Among 16 crystals that contain indium, a crystal with a formation energy of -1.508 eV/atom (tolerance 0.080 eV/atom) is sought. Candidates are calculated one after the other with SevenNet-0+D3(BJ) using SevenNet 0.13.0.

For each candidate, the volume per atom from earlier calculations is given in the table below.

```
candidate    structure  volume per atom (Å³)
Cs2InAgBr6       Fm-3m                 33.90
LiInO2        P4_12_12                 13.54
GaInSe2          P-6m2                 27.31
Ga2In2SeS3          Cm                 24.74
LuIn3O6             R3                 13.17
InHO              Fddd                 12.01
In4BiSb3         P-4m2                 35.88
ScIn2Cu3O6        C2/m                 13.57
AlInCu2O4        P-3m1                 11.83
Ga3InAs4            Cm                 24.25
Ga3InTe2Se2       P3m1                 28.28
In3Se2S             Cm                 28.49
ScInO3            C2/m                 12.79
Al2In4AsPN4         Cm                 17.28
InSbTeSe2          R3m                 27.30
AlGaInN3            Cc                 12.31
```

In earlier results for crystals that contain indium, the volume per atom and the formation energy mostly rise together: a larger volume per atom is accompanied by a higher formation energy. The choice of candidates follows this trend.

For InSbTeSe2, the first candidate, a formation energy of -0.350 eV/atom is calculated. Too high a value calls for a smaller volume per atom, and ScIn2Cu3O6, with 13.57 Å³, is calculated next, yielding -1.577 eV/atom. The crystal looked for is thus identified, its result matching the target of -1.508 eV/atom.